At what biaxial strain in the (001) plane does the Debye temperature of GaAlN2 (P4/mmm) reach 855.5 K, to within 4.0 K? We answer this with calculations using PBEsol in Quantum ESPRESSO 7.5. We are restricted to the settings -2.4, -1.2, 0, +1.2 and +2.4 %, since runs are possible at these and at no others.

The first run, at -1.2 %, gives 914.5 K. We are above the target, but with only one point we cannot say which way to move. A run at -2.4 % gives 930.6 K. A linear estimate from the last two runs puts the target at roughly +3.2 %. The nearest setting we can use is +2.4 %, and there the result is 853.4 K. This meets the target of 855.5 K within the tolerance, and the search ends after three runs.